### Point defects in crystals that contain tellurium: search for a given defect formation energy

The question was which of 11 point defects in crystals that contain tellurium has a defect formation energy of 2.51 eV, within 0.10 eV. We calculated the defect formation energy for one candidate at a time with PBE in Quantum ESPRESSO.

The maximum shift of a host atom of each candidate was already known from earlier calculations and is listed below.

<table>
<tr><th>candidate</th><th>crystal structure</th><th>defect</th><th>max. shift of a host atom (Å)</th></tr>
<tr><td>AgAuTe4</td><td>P2/c</td><td>Ag vacancy, cell of 23 atoms</td><td>0.205</td></tr>
<tr><td>Cd3TeSeS</td><td>P3m1</td><td>Cd vacancy (next to 1 S and 3 Te), cell of 23 atoms</td><td>0.330</td></tr>
<tr><td>Zn6Te2Se3S</td><td>P3m1</td><td>Te vacancy (site 1 of 2), cell of 35 atoms</td><td>0.813</td></tr>
<tr><td>PtTe</td><td>R-3m</td><td>Te vacancy, cell of 27 atoms</td><td>0.272</td></tr>
<tr><td>Cd8TeSe7</td><td>Cm</td><td>Cd vacancy (site 7 of 8), cell of 31 atoms</td><td>0.214</td></tr>
<tr><td>Ge4TeSe2S</td><td>R3m</td><td>Se-on-Ge antisite (site 2 of 4), cell of 32 atoms</td><td>0.299</td></tr>
<tr><td>Pb4Te2SeS</td><td>C2/m</td><td>S-on-Se antisite, cell of 32 atoms</td><td>0.069</td></tr>
<tr><td>Pb4TeSeS2</td><td>R3m</td><td>S vacancy (site 2 of 2), −2% biaxial strain in the (0001) plane, cell of 31 atoms</td><td>0.105</td></tr>
<tr><td>Zn4Te2SeS</td><td>Amm2</td><td>Se vacancy, cell of 31 atoms</td><td>0.821</td></tr>
<tr><td>Zn3Te2Se</td><td>Cmc2_1</td><td>Te-on-Se antisite, cell of 24 atoms</td><td>0.146</td></tr>
<tr><td>MgPbTeSe</td><td>R3m</td><td>Se vacancy, cell of 27 atoms</td><td>0.395</td></tr>
</table>

Among point defects in crystals that contain tellurium, a larger maximum shift of a host atom had mostly gone with a higher defect formation energy in earlier results, and we chose candidates accordingly.

The first candidate was the Se vacancy in Zn4Te2SeS, and its defect formation energy came out as 2.99 eV.

Too high. The next candidate, the Te vacancy in Zn6Te2Se3S, had a smaller maximum shift of a host atom of 0.813 Å and came out at 2.41 eV.

It was within the tolerance, so this crystal was the one sought and the search stopped.